# Matching a target transverse speed of sound within crystals that contain ruthenium

Which of 14 crystals that contain ruthenium reaches a transverse speed of sound of 3.426 km/s within 0.040 km/s? We answer this by calculating each candidate in turn with PBEsol in the unnamed plane-wave code.

From earlier calculations, the mean nearest-neighbour distance of each candidate is known:

| candidate | mean nearest-neighbour distance (Å) |
|---|---|
| Ba2TlRuO6 (Fm-3m) | 2.169 |
| TaAl2Ru (I4/mmm) | 2.742 |
| AgRu3 (Cu3Au type) | 2.713 |
| Ti5Ru4W (P4/mmm) | 2.646 |
| Ru3WO8 (Immm) | 1.926 |
| AlCu2Ru (P-3m1) | 2.575 |
| Ru2TeSe3 (P2_1) | 2.489 |
| TaCuRu2 (Heusler) | 2.627 |
| AlGaRu2 (P4/mmm) | 2.582 |
| Hf2RuC (P6_3/mmc) | 2.388 |
| Al3Rh2Ru (P4/mmm) | 2.557 |
| In2Ru (P4/mmm) | 2.725 |
| AlRu2Mo (P4/mmm) | 2.622 |
| NbRu (P4/mmm) | 2.725 |

Among crystals that contain ruthenium, a larger mean nearest-neighbour distance mostly goes with a lower transverse speed of sound, according to earlier results. The search uses this to pick the next candidate.

For Ti5Ru4W, the first candidate, we obtain a transverse speed of sound of 3.352 km/s.

Since the value lies below the target, we choose a smaller mean nearest-neighbour distance and calculate AlRu2Mo (2.622 Å), which gives 3.274 km/s.

With AlRu2Mo, the value moves away from the target despite the rule of thumb. The mean nearest-neighbour distance is thus not the only factor, and we go on. Since the value lies below the target, we choose a smaller mean nearest-neighbour distance and calculate Al3Rh2Ru (2.557 Å), which gives 3.877 km/s.

Too high. The next candidate, AlGaRu2, has a larger mean nearest-neighbour distance (2.582 Å) and yields 3.454 km/s.

That matches the target of 3.426 km/s, and the search stops after four runs.